Finding the right mean nearest-neighbour distance among crystals of space group R-3m

Using CP2K with rev-vdW-DF2, we calculate the mean nearest-neighbour distance of 14 crystals of space group R-3m one at a time until one comes within 0.03 Å of 2.76 Å. Below we list the mean atomic mass, which is already available for all candidates.

| candidate | mean atomic mass (u) |
|---|---|
| Hf3N2 | 112.7 |
| CaCN2 | 20.0 |
| Sn4P3 | 81.1 |
| GeSnSe2 | 87.3 |
| Ti2PN | 35.2 |
| Ti2CN | 30.4 |
| Zr4NbN5 | 52.8 |
| YGaN2 | 46.7 |
| Pt | 195.1 |
| Hf4NbN5 | 87.7 |
| SrCaCl4 | 44.9 |
| SiGe | 50.4 |
| TlBiS2 | 119.4 |
| Ti4NbN5 | 35.4 |

Among crystals of space group R-3m, earlier results indicate that the mean atomic mass and the mean nearest-neighbour distance tend to rise together. This is used to guide the choice.

The first candidate is CaCN2, with a mean nearest-neighbour distance of 1.55 Å.

Too low, so a higher mean atomic mass is called for. The next choice is Pt, at 195.1 u, and it yields 2.77 Å.

So this crystal is the one sought, found in two runs.